Which crystal fits? A target substitution energy among bismuth-doped crystals that contain selenium

There are 14 bismuth-doped crystals that contain selenium to choose from. We look for one with a substitution energy of 0.7 eV, within 0.1 eV. The substitution energy is calculated with MACE-MPA-0 in MACE, one candidate at a time. The table below lists the distance to the site's neighbours of each candidate from earlier calculations.

| candidate | crystal structure | defect | mean distance to neighbours (Å) |
|---|---|---|---|
| Hg2SeS | P3m1 | Bi-doped, cell of 32 atoms | 2.855 |
| OsSe2 | Pa-3 | Bi-doped, cell of 24 atoms | 2.643 |
| Cd5Hg2Te6Se | Imm2 | Bi-doped, cell of 28 atoms | 2.874 |
| MgSe | wurtzite | Bi-doped, cell of 72 atoms | 2.768 |
| Zn5Se2S3 | I-4m2 | Bi-doped, cell of 50 atoms | 2.716 |
| GaSe | – | Bi-doped, sheet, cell of 36 atoms | 2.703 |
| Nb3ReSe8 | – | Bi-doped, sheet, cell of 36 atoms | 2.904 |
| HgSe | zinc blende | Bi-doped, cell of 32 atoms | 2.856 |
| Sb4Te4SeS | P1 | Bi-doped, cell of 30 atoms | 3.052 |
| Ga2CuAsSe2 | I-4m2 | Bi-doped, cell of 30 atoms | 2.689 |
| Cd4TeSe3 | P4/mmm | Bi-doped, cell of 32 atoms | 2.996 |
| Be4Te3Se | P-43m | Bi-doped, cell of 32 atoms | 2.474 |
| Cu2ZnSnSe4 | I-42m | Bi-doped, cell of 40 atoms | 2.851 |
| SiSeS | – | Bi-doped, sheet, cell of 36 atoms | 2.856 |

Earlier data on bismuth-doped crystals that contain selenium help here. In these, the substitution energy is mostly lower where the distance to the site's neighbours is larger. This tells us which candidate to try.

1. Bi-doped Ga2CuAsSe2 is calculated first. Its substitution energy is 1.7 eV.
2. The result is above the target. The next candidate should have a larger distance to the site's neighbours. We take Bi-doped HgSe, whose distance to the site's neighbours is 2.856 Å. It gives 1.1 eV.
3. Draw a straight line through the last two points. It meets the target at a distance to the site's neighbours of about 2.967 Å. We take Bi-doped Cd4TeSe3, with 2.996 Å, which gives 0.9 eV.
4. We are above the target. Next is Bi-doped Sb4Te4SeS, with a larger distance to the site's neighbours of 3.052 Å. Its result is 0.4 eV.

The search ends here without a match. Based on the results so far and the rule that guided the search, the wanted crystal should have a distance to the site's neighbours between 2.996 Å and 3.052 Å. None of the untried candidates has a distance to the site's neighbours in that range. The closest result was that of Bi-doped Cd4TeSe3, with 0.9 eV. The search took four runs in total.